### Finding the strain along [110] under uniaxial stress that gives YMg (CsCl type) a chosen volume per atom

For YMg (CsCl type), what strain along [110] under uniaxial stress gives a volume per atom of 26.90 Å³ within 0.02 Å³? Calculations with MEAM, done in LAMMPS, will tell us. The available settings are 0, +0.8, +1.6 and +2.4 %. Any answer therefore has to be one of these values.

At +0.8 %, the starting point, the calculation yields 26.71 Å³. The result so far is too low. Since stretching a crystal usually gives it more volume, the next setting should lie on the side that corrects this, so we ran +2.4 %, which gave 26.91 Å³. This result meets the target within the tolerance, so we stopped the search at this point. To reach 26.90 Å³ exactly, one would need about +2.320 %, as interpolation between the runs shows.